Here the volume per atom of Cd3SeS2 (Cm) should come out at 25.261 Å³, within 0.020 Å³. The unknown is the biaxial strain in the (100) plane. We search for it with LDA runs in CP2K. Only a fixed set of settings is allowed: -2.25, -1.5, -0.75 and 0 %.

At 0 %, the starting point, the value is 25.422 Å³. So far the value is too high. Since stretching a crystal usually gives it more volume, the search moves to -0.75 %. The result is 25.272 Å³. The result falls within the tolerance. No further runs are needed.